The goal is to find the biaxial strain in its plane at which the electron affinity for TlI (single layer) comes to 2.65 eV, within 0.01 eV. I ran PBE calculations in ABINIT at several settings. Only 0, +1.5, +3 and +4.5 % are available as settings for the runs, so intermediate values can't be checked directly.

The first run, at +4.5 %, gives 2.70 eV.

Since the first run used an extreme setting and its value was too high, the search can only move one way from there. The next run, with +1.5 %, gave 2.65 eV.

This one is inside the tolerance, which ends the search.